## Picking a crystal by elastic constant C12 among crystals that contain cadmium

Here's a search through 12 crystals that contain cadmium for an elastic constant C12 of 146.47 GPa (tolerance 3.00 GPa). Each elastic constant C12 is a MACE-MPA-0 calculation in MACE 0.3.16, done one candidate at a time.

From earlier calculations we already know the formation energy of every candidate:

| candidate | structure | formation energy (eV/atom) |
|---|---|---|
| Zn4CdSeS4 | R3m | -0.741 |
| Mg4CdO5 | I4/m | -2.438 |
| AlInCd2O5 | P6_3/mmc | -1.815 |
| RbKCd2O3 | R-3m | -0.886 |
| ZnCd2HgO4 | P3m1 | -0.999 |
| CdPb3Te4 | R-3m | -0.400 |
| CdCo6Ge6 | P6/mmm | -0.101 |
| La2TlCdAg4 | P4/mmm | -0.291 |
| Tl2CdSe2O6 | R-3m | -1.079 |
| CdZnS2 | P3m1 | -0.701 |
| MgAl4CdO8 | F-43m | -2.833 |
| ZnCd4O5 | I4/m | -1.185 |

The earlier results for crystals that contain cadmium point to a trend: a higher formation energy mostly goes along with a lower elastic constant C12. That's what guides the choice here.

ZnCd2HgO4 comes first, at 73.00 GPa.

Too low means going to a lower formation energy. For MgAl4CdO8 (formation energy -2.833 eV/atom) the result is 148.37 GPa.

This one meets the target of 146.47 GPa, so the search ends here after two runs.